Which of these 12 crystals of space group Cm that contain selenium has a density of 3.13 g/cm³, within 0.08 g/cm³? We'll check them one by one, using vdW-DF-cx in SIESTA.

Here's the mean atomic mass of each candidate. That part is known already.

```
candidate,mean atomic mass (u)
Zn2SeS,60.4
Si2Ge2Se7S,65.5
CaMg3Se4,53.6
Cs2Y2Hg2Se3S3,98.2
Cd2TeSe,107.8
Cd4TeSe3,101.8
Re2SeS3,91.3
GeSnSe2,87.3
In4TeSeS2,91.2
GaSb3Te4Se2,110.3
Zn3TeSeS,72.5
Mg2ZnCdSe4,67.8
```

For crystals of space group Cm that contain selenium, a higher mean atomic mass mostly goes with a higher density. That is what earlier results show. So it guides our choice.

For Cs2Y2Hg2Se3S3, the density is 5.57 g/cm³. That's our starting point.

Above target. Next is Zn2SeS, whose mean atomic mass is lower, at 60.4 u. We get 4.78 g/cm³.

Too high. So next we want a lower mean atomic mass. That's CaMg3Se4, at 53.6 u. It gives 3.09 g/cm³.

3.09 g/cm³ for CaMg3Se4. That's close enough to 3.13 g/cm³, and we stop after three runs.